## Screening crystals that contain caesium by band gap

Here is the search for a band gap of 4.226 eV, within 0.200 eV, among 9 crystals that contain caesium. The band gap was calculated for one candidate at a time, with r2SCAN in GPAW. The table below lists each candidate together with its mean atomic mass, known beforehand.

| candidate | structure | mean atomic mass (u) |
|---|---|---|
| CsW3Cl9 | P-3 | 77.19 |
| Cs2TeI6 | Fm-3m | 128.31 |
| Cs5Sr2Bi3 | I4/mmm | 146.67 |
| CsRbIn2Cl6 | F-43m | 66.07 |
| Cs2NaYCl6 | Fm-3m | 59.04 |
| CsK | CsCl type | 86.00 |
| Cs2TaAgS4 | Fddd | 85.36 |
| Cs2InAgI6 | Fm-3m | 124.99 |
| CsAsO2 | Pbcm | 59.96 |

I chose candidates with one trend in mind: in earlier results for crystals that contain caesium, those with a higher mean atomic mass tend to have a smaller band gap.

I started with CsW3Cl9, which came out at 0.000 eV. Too low, so I moved to a crystal with a lower mean atomic mass, namely Cs2NaYCl6 (59.04 u), which gave 5.637 eV. A linear estimate from the last two points suggests a mean atomic mass of roughly 63.58 u. The closest remaining candidate is CsRbIn2Cl6 at 66.07 u, which gave 1.714 eV. Going by a straight line through the last two results, the target should lie at a mean atomic mass near 61.57 u. I chose CsAsO2 (59.96 u), the closest of those not yet tried, and got 4.235 eV. So the answer is CsAsO2, at 4.235 eV, found in four runs.